To find which of 10 crystals of space group P-6m2 reaches a mean nearest-neighbour distance of 2.59 Å within 0.03 Å, calculations with r2SCAN+rVV10 in the unnamed plane-wave code are made candidate by candidate. For every candidate the mean atomic mass is already known, as listed below.

```
candidate    mean atomic mass (u)
NbW2MoSe4S4                  83.4
In2IN                        92.6
ScPbPCl2                     70.8
Sc2Cl3F3                     31.7
HfGeO4                       52.5
SiSnC2                       42.7
ZrNi6Si4                     50.5
NbW2MoS8                     67.8
Y2ScAlO6                     34.6
Pd4SiGe                      87.7
```

For crystals of space group P-6m2, earlier results indicate that the mean nearest-neighbour distance is mostly larger where the mean atomic mass is higher. The search uses this as a guide.

1. The first candidate is NbW2MoSe4S4, and its mean nearest-neighbour distance comes out as 2.49 Å.
2. That is too low, so a crystal with a higher mean atomic mass comes next: In2IN, whose mean atomic mass is 92.6 u. It gives 2.57 Å.

Since this is within the tolerance of the target value, this crystal is the one that was looked for, found after two runs.